Finding the biaxial strain in the (10-10) plane at which ScInN2 (R-3m) reaches a target volume per atom

The question: at which biaxial strain in the (10-10) plane does the volume per atom of ScInN2 (R-3m) reach 11.85 Å³, within 0.03 Å³? We answer it with PBEsol calculations in SIESTA. The setting is limited to a fixed set. It can take -2, -1, 0, +1 and +2 %, and nothing in between.

We start at 0 %. The result is 12.01 Å³.
The value so far is too high. Since stretching a crystal usually gives it more volume, the next setting is -1 %. It gives 11.84 Å³.
The tolerance is met, and no further run is needed.
To hit 11.85 Å³ exactly, the setting would be about -0.94 %. This is an interpolation between the runs.